The task was to find the pressure at which the density of Si4Ge2SnC3 (R3m) reached 4.64 g/cm³, within 0.01 g/cm³. This was answered with calculations using LDA in VASP 6.6.1. Only the settings 0, 2, 4, 6 and 8 GPa were accessible to the calculations.

At 8 GPa, the first calculation gave 4.84 g/cm³. So far the value had been too high. It is established that pressure raises the density, so 6 GPa was chosen for the next run, and it gave 4.77 g/cm³. From the last two runs, a linear estimate placed the target near 2.3 GPa. We used the closest available setting, 2 GPa, and obtained 4.64 g/cm³. That result was close enough to 4.64 g/cm³, so the search stopped after three runs.